The target is a Young's modulus of 145 GPa, within 4 GPa. The candidates are 12 crystals that contain magnesium. One candidate at a time is calculated with PBEsol in VASP. Each candidate has a formation energy from earlier calculations. These values are collected in the table.

```
candidate,structure,formation energy (eV/atom)
MgZn2CdO4,I-42m,-1.659
MgCd2HgSe4,Cm,-0.627
CsMg4P3,P4/mmm,-0.659
Mg3Zn3TeSe5,P31m,-0.877
MgScGaO4,R3m,-2.791
MgCd3Te4,Cm,-0.484
Mg3ZnTeSe2S,Amm2,-0.944
MgZn3Te2Se2,P3m1,-0.587
MgCdTe2,I-42d,-0.598
Mg3ZnCd2Te6,Cm,-0.597
MgAgBO3,P6_3/mmc,-1.953
Mg3BiSb,C2/m,-0.303
```

Among crystals that contain magnesium, a higher formation energy mostly goes with a lower Young's modulus. This rule comes from earlier results. It is used to pick the next candidate.

1. The search starts with CsMg4P3. The result is 52 GPa.
2. The target is higher. Hence MgAgBO3 is tried, whose formation energy is lower at −1.953 eV/atom. Its value is 80 GPa.
3. The value is too low. The search moves to a lower formation energy. For MgScGaO4, with −2.791 eV/atom, the result is 181 GPa.

No match was found. For the wanted crystal, the formation energy should lie between −2.791 eV/atom and −1.953 eV/atom. This follows from the results so far and from the rule that guided the search. No candidate left untried falls between these values. The result nearest to this range was that of MgScGaO4, at 181 GPa.